The task is to find, among 14 crystals that contain oxygen, a crystal whose refractive index at 589 nm with excitons is 1.82. A deviation of 0.02 is allowed. The calculations use G0W0+BSE in VASP 6.6.1, one crystal after another. The atomic positions and cells had already been relaxed with r2SCAN. We start from the mean atomic mass, which is known for all candidates:

| candidate | mean atomic mass (u) |
|---|---|
| Ba2ScTaO6 (Fm-3m) | 59.7 |
| MgAlGaO4 (Imma) | 26.4 |
| ZrSiO4 (I4_1/amd) | 30.6 |
| ZnSiO3 (R-3) | 28.3 |
| BaCaZr2O6 (P4/mmm) | 45.6 |
| BaSrZr2O6 (I-42m) | 50.3 |
| MgGa2O4 (spinel) | 32.5 |
| Ca2ScTaO6 (Fm-3m) | 40.2 |
| LiAlO2 (I4_1/amd) | 16.5 |
| Sr3HfSnO7 (I4mm) | 56.0 |
| SrO2 (Cmcm) | 39.9 |
| Cd2BiSbO6 (R3) | 65.2 |
| LaAlO3 (R-3c) | 42.8 |
| InGaZnO4 (R3m) | 44.8 |

What do earlier results tell us? For crystals that contain oxygen, the refractive index at 589 nm with excitons is mostly higher when the mean atomic mass is higher. We pick candidates with this in mind. We start with LiAlO2. The result is 1.72. We are too low. A crystal with a higher mean atomic mass should help. MgAlGaO4 has 26.4 u and gives 1.81. This matches the target of 1.82, so this crystal is the answer.